Task: find the strain along [0001] under uniaxial stress at which the mean nearest-neighbour distance of HfTa5C6 (P-3m1) reaches 2.2349 Å, within 0.0008 Å. We answer this with PBEsol calculations in VASP 6.6.1. The available settings are -2.4, -1.2, 0, +1.2 and +2.4 %. No other values can be used.

Run 1 is at 0 %. We get 2.2269 Å. With +2.4 % we get 2.2350 Å. We chose this setting because the last value was too low and stretching a crystal usually moves its atoms apart.

We are close enough to 2.2349 Å now, so we stop. In total we made two runs. An interpolation between the runs puts exactly 2.2349 Å at about +2.37 %.